Take SiGe5N8 (R-3m). Which strain along [1-100] under uniaxial stress gives it a minimum direct gap of 3.200 eV, to within 0.020 eV? We'll find out by running HSE06@PBE in GPAW. The structures weren't relaxed with the same method. That was done beforehand with r2SCAN. The choices are -3.6, -2.4, -1.2 and 0 %. Those are the only settings we can run.

Let's begin at 0 %. We get 3.413 eV. Too high at the extreme setting. So we can drop that end and look only the other way. −2.4 % is next. The result is 3.209 eV. This one is within the tolerance. So we are finished. It took two runs.